From 15 films with (10-10) faces, a crystal is to be identified whose surface energy is 1.70 J/m², within 0.09 J/m². The surface energy is obtained one candidate at a time from PBE calculations in VASP 6.6.1. The mean nearest-neighbour distance of each candidate is known from earlier calculations and is listed below.

```
candidate       crystal structure    film  mean nearest-neighbour distance (Å)
WMoC2(10-10)                P-3m1   5.1 Å                               2.1095
ZnTe(10-10)              wurtzite   3.8 Å                               2.6056
ReMo(10-10)                  R-3m   4.0 Å                               2.5508
FeGe(10-10)                P6/mmm  10.0 Å                               2.4303
ScAlN2(10-10)                R-3m   5.3 Å                               1.9082
TiSiC2(10-10)              P6_3mc   8.3 Å                               1.8740
VMoN2(10-10)                P-3m1   7.3 Å                               2.0331
PtSb(10-10)             NiAs type  14.6 Å                               2.7541
AlN(10-10)               wurtzite  10.8 Å                               1.8480
AlAs(10-10)              wurtzite   3.5 Å                               2.4215
HfNi2Sb(10-10)           P6_3/mmc  11.0 Å                               2.5111
VP(10-10)               NiAs type  10.9 Å                               2.3543
SiPb(10-10)              wurtzite  15.3 Å                               2.6991
PtSb2(10-10)                P-3m1  13.8 Å                               2.6673
BN(10-10)                wurtzite   8.9 Å                               1.5026
```

The choice is guided by earlier results for films with (10-10) faces: where the mean nearest-neighbour distance is larger, the surface energy mostly takes a smaller value.

The first candidate is ScAlN2(10-10), whose surface energy comes out as 2.76 J/m². The value is too high. Taking VP(10-10) next, whose mean nearest-neighbour distance is 2.3543 Å and thus larger, gives 1.62 J/m². This crystal therefore satisfies the condition, and the search ends after two runs.